Question: at which pressure does Al4GaP5 (Imm2) reach a maximum zone-centre phonon frequency without LO shift of 453 cm⁻¹, to within 1 cm⁻¹? The answer comes from PBEsol calculations run in VASP 6.6.1. We only have calculations at 0, 0.5, 1 and 1.5 GPa, so those are the settings to choose from.

At 0.5 GPa, the first result is 450 cm⁻¹.

Too low so far. To see which way the value moves, we add a run at 1 GPa, which gives 453 cm⁻¹. This is close enough to the target of 453 cm⁻¹, and the search ends after two runs.